Let us ask at what thickness of a hydrogen-capped film with (110) faces the band gap of Si (diamond) equals 1.10 eV, allowing a tolerance of 0.03 eV. The answer comes from calculations with PBE, made in ABINIT. We are restricted to the settings 5.8, 9.7, 13.6 and 17.4 Å, since these are the only ones for which calculations can be run.

We begin at 13.6 Å and obtain 0.93 eV.

The value is too low. Since one run alone does not show which way to go, we make a second at 9.7 Å, which gives 1.08 eV.

The target of 1.10 eV is thus met within the tolerance, and the search ends.